Among 10 crystals of three elements, one with a minimum direct gap of 0.979 eV, within 0.090 eV, was sought. Candidates were calculated one after another with PBEsol in VASP 6.6.1. The mean nearest-neighbour distance of each candidate was known from earlier calculations and is listed below.

\begin{tabular}{lrr}
\hline
candidate & structure & mean nearest-neighbour distance (Å) \\
\hline
MgGe2O5 & P-1 & 1.82 \\
BiVO4 & P4/nbm & 1.85 \\
Zn3Te2S & Cmc2\_1 & 2.43 \\
GaAl3N4 & Cc & 1.90 \\
Li2CuSb & F-43m & 2.71 \\
Na4I2O & I4/mmm & 2.56 \\
ZnCdTe2 & Pmn2\_1 & 2.67 \\
Si3CO8 & C2 & 1.52 \\
HfGe2N4 & Cc & 1.86 \\
Ga3In5S8 & C2 & 2.52 \\
\hline
\end{tabular}

The choice of candidates followed a trend seen in earlier results for crystals of three elements: where the mean nearest-neighbour distance was larger, the minimum direct gap was mostly smaller. The search began with GaAl3N4, which gave 3.179 eV. Too high. A larger mean nearest-neighbour distance was sought, and Ga3In5S8, at 2.52 Å, gave 0.966 eV. With this result inside the tolerance, the crystal was identified and no further candidates were examined. The search used two runs.